The aim is to identify the share of Sb replaced by Ge for which the lattice parameter a of GaSb (zinc blende) equals 6.0797 Å to within 0.0060 Å. This is addressed by calculations with Quantum ESPRESSO 7.5 at the PBEsol level. Runs can be carried out at 0, 6.25, 12.5 and 25 % and at no other settings.

Starting at 0 %, the calculation yields 6.1112 Å. A value that was too high was obtained at the extreme setting used first, so that only one side of the range was left to be searched. The calculation with 12.5 % gave 6.0501 Å. The last two runs define a straight line that meets the target near 6.4 %. The closest setting that can be used is 6.25 %, which gives 6.0785 Å. The target value, 6.0797 Å, is thus reached within the tolerance, and the search was stopped.

All runs described above are listed in the following table in the order in which they were performed.

<table>
<tr><th>share replaced (%)</th><th>a (Å)</th></tr>
<tr><td>0</td><td>6.1112</td></tr>
<tr><td>12.5</td><td>6.0501</td></tr>
<tr><td>6.25</td><td>6.0785</td></tr>
</table>